**Picking one of the crystals that contain tantalum by its shear modulus**

The target was a shear modulus of 197.64 GPa, within 7.00 GPa, and the candidates were 10 crystals that contain tantalum. I calculated them one at a time with PET-OMAD-S in UPET 0.3.1. Earlier calculations had given the mean nearest-neighbour distance for every candidate, listed below.

\begin{tabular}{lrr}
\hline
candidate & structure & mean nearest-neighbour distance (Å) \\
\hline
TaN & I4\_1md & 2.2131 \\
TaCu3Te4 & P-43m & 2.5920 \\
HfTa2C3 & Immm & 2.2300 \\
Ta3WO8 & C2/m & 1.9962 \\
TaNb2Al7Cu & Cm & 2.6708 \\
TaGe2Sn & P3m1 & 2.5429 \\
Ti2TaNbAl8 & Cm & 2.6980 \\
TaMoC2 & P-3m1 & 2.2148 \\
HfTaMo2 & P4/mmm & 2.7840 \\
HfTaN2 & P-3m1 & 2.2389 \\
\hline
\end{tabular}

In earlier results for crystals that contain tantalum, the shear modulus was mostly lower when the mean nearest-neighbour distance was larger, which I used to pick the next candidate.

My first pick was TaNb2Al7Cu, with a result of 75.76 GPa. That was too low, so I took a crystal with a smaller mean nearest-neighbour distance next: TaMoC2, with a mean nearest-neighbour distance of 2.2148 Å. It gave 204.13 GPa. With this crystal inside the tolerance, the search was complete after two runs.